Picking a crystal from crystals of space group Pm to match a set longitudinal speed of sound

The task is to pick from 12 crystals of space group Pm one whose longitudinal speed of sound is 7.5 km/s, to within 0.2 km/s. I run r2SCAN calculations in the unnamed plane-wave code for one candidate after another. Known in advance is the mean atomic mass of each candidate, as follows.

| candidate | mean atomic mass (u) |
|---|---|
| Al4As3P | 45.46 |
| PdPt3Si4 | 100.50 |
| Si7Ge | 33.65 |
| Si7Pb | 50.47 |
| Si3GeSn2N8 | 36.17 |
| BaNa4SrCd2Sb4 | 85.73 |
| InCuSeS | 72.35 |
| Y3AlN4 | 43.72 |
| Y2Au2SO3 | 81.48 |
| AlInBiAs | 106.43 |
| Ga4Sb2AsP | 78.54 |
| Si7Sn | 39.41 |

I choose using a trend from earlier results for crystals of space group Pm: where the mean atomic mass is higher, the longitudinal speed of sound is mostly lower.

I start with Y3AlN4, whose longitudinal speed of sound comes out as 6.3 km/s.

The result is below the target. Next I try Si7Ge, whose mean atomic mass is lower (33.65 u), and obtain 8.2 km/s.

A straight line through the last two results puts the target at a mean atomic mass of about 37.36 u. Of the crystals left, Si3GeSn2N8 comes nearest (36.17 u), and it gives 7.7 km/s.

The result is within the tolerance, so this is the crystal I wanted.